Here we search for the biaxial strain in the (010) plane that gives Y2HSe2I (Pmm2) an in-plane stress of -3.31 GPa, within 0.30 GPa. Each run is a calculation with PBEsol in VASP. The available settings are -3, -1.5, +1.5 and +3 %, and runs can only be done at these values.

We start at +3 % and get 2.32 GPa. The value so far is too high. Since more stretching needs more tensile stress, the next run uses +1.5 %, and it gives 1.28 GPa. Good direction, but not enough. We try -1.5 %, further on, which gives -1.57 GPa. With a straight line through the two latest results, we expect the target near -3.3 %. The nearest setting we have is -3 %, and there we get -3.46 GPa. We have hit the target of -3.31 GPa closely enough, so no more runs are needed. In total the search took four runs.